The aim is to find the pressure at which MnCdFePb (P4mm) has a volume per atom of 17.086 Å³, to within 0.050 Å³. The runs use PBEsol in VASP 6.6.1. Only the settings 0, 1.5, 3, 4.5 and 6 GPa are available, so the search is limited to these values.

First setting: 0 GPa. Result: 17.389 Å³. The value so far is too high. Since pressure lowers the volume per atom, we move to 3 GPa, which gives 16.804 Å³. From the last two runs, a linear estimate points to 1.6 GPa. Rounding to the nearest available setting, we run at 1.5 GPa and obtain 17.088 Å³. The value lies within the tolerance of the target, so no further runs are needed.